We searched 16 crystals of two elements for a minimum direct gap of 2.666 eV within 0.100 eV, calculating one candidate at a time with r2SCAN+D3(BJ) in GPAW 26.7.0. The geometries come from an earlier PBE+D3(BJ) relaxation. Known values of the mean atomic mass for the candidates:

```
candidate  structure  mean atomic mass (u)
CdBr2           R-3m                 90.74
CaSe2         I4/mmm                 66.01
SiS2            Ibam                 30.74
InS              R3m                 73.44
ZnO         wurtzite                 40.69
GeO2           P-3m1                 34.88
As2S3            P-1                 49.20
In2S3           R-3m                 65.16
In2Te3          Imm2                122.49
SiSe2           Ibam                 62.01
InSe           P-6m2                 96.90
BrF3          Cmc2_1                 34.22
GaTe           P-6m2                 98.66
GaSe          P6_3mc                 74.35
In2Se3          Imm2                 93.31
GeC         wurtzite                 42.32
```

Earlier results for crystals of two elements show that those with a higher mean atomic mass mostly have a smaller minimum direct gap, which guides the choice. We start with GaSe, which gives 1.319 eV. Too low. Next is ZnO, with the lower mean atomic mass of 40.69 u, giving 1.194 eV. The result for ZnO moved away from the target, against the rule of thumb, so the mean atomic mass is not all that counts. The search continues. Since the value is too low, we pick SiS2 with its lower mean atomic mass (30.74 u) and obtain 3.388 eV. A linear estimate from the last two results points to a mean atomic mass near 34.01 u, so we take BrF3 (34.22 u), the nearest remaining, and get 2.735 eV. That matches 2.666 eV within tolerance, and this crystal is the one looked for, found after four runs.